Target: a product of resistivity and mean free path of 15.8 ×10⁻¹⁶ Ω m² for Ti2Cd (I4/mmm), with a tolerance of 0.1 ×10⁻¹⁶ Ω m². We vary the biaxial strain in the (001) plane and calculate each case with PBEsol in the unnamed code. Any run has to use one of -0.8, 0, +0.8 and +1.6 %. Settings in between are not available.

At 0 % the result is 16.2 ×10⁻¹⁶ Ω m². That is too high. One run does not tell us which way to go, so we try −0.8 % next and get 15.8 ×10⁻¹⁶ Ω m². That lands within the tolerance around the target 15.8 ×10⁻¹⁶ Ω m², and we stop.